This entry seeks, among 13 crystals of space group P3m1, one with a Drude plasma energy of 5.684 eV, within 0.100 eV. The Drude plasma energy is calculated for one candidate at a time with PBEsol in VASP. Each candidate's Fermi velocity, taken from earlier calculations, is shown in the following table.

| candidate | mean Fermi velocity (×10⁵ m/s) |
|---|---|
| CoNiPt | 3.314 |
| AgRh2Ru | 3.005 |
| VMoSiC | 2.491 |
| CoNi2Pd | 2.425 |
| CuAgPt | 8.479 |
| NbMoSiC | 2.752 |
| NbWC | 6.349 |
| TiMoC | 2.082 |
| CuIr | 4.095 |
| TiTaC | 2.699 |
| GaAuPdSb | 8.474 |
| FeCo2Ni | 3.024 |
| NiWMo | 3.471 |

In earlier results for crystals of space group P3m1, crystals whose Fermi velocity is higher mostly had a higher Drude plasma energy. The search follows this rule within the family.

A first calculation, for TiMoC, yields 2.339 eV. Since the result falls short of the target, GaAuPdSb follows, its Fermi velocity being higher at 8.474 ×10⁵ m/s. The result is 6.202 eV. Too high a value calls for a lower Fermi velocity. The candidate NbWC, with 6.349 ×10⁵ m/s, is calculated next and gives 5.674 eV. That value meets the target of 5.684 eV, so this crystal is the one looked for.